This search goes through 11 crystals that contain silicon one at a time, calculating the density with PBE in VASP 6.6.1, until one reaches 7.021 g/cm³ within 0.200 g/cm³. For all candidates the mean atomic mass is already available:

| candidate | structure | mean atomic mass (u) |
|---|---|---|
| YNbSi2O8 | I-4m2 | 30 |
| Ti3PdSi4 | Pc | 45 |
| ZrSiGe2O8 | P3 | 33 |
| Ni3RuSi3Ge | Pm | 54 |
| TaW2Si6 | C2/m | 80 |
| ZrHfSiSnO8 | Pmm2 | 45 |
| Si2SnPb5 | Cm | 151 |
| TiPtSi | F222 | 90 |
| Si2Ge3C | P3m1 | 48 |
| Zr2SiGeO8 | Imm2 | 34 |
| Zr2HfSi2GeN8 | Pm | 43 |

Among earlier results for crystals that contain silicon, those with a higher mean atomic mass mostly have a higher density, which guides the choice here.

We began with TiPtSi, which gives 9.820 g/cm³.

The value is too high, so the next candidate, Zr2HfSi2GeN8, has a lower mean atomic mass (43 u). It yields 5.049 g/cm³.

Linearly, the target should lie at a mean atomic mass of about 62 u. The nearest remaining crystal is Ni3RuSi3Ge (54 u), which gives 6.952 g/cm³.

This meets the target of 7.021 g/cm³, so it is the crystal in question.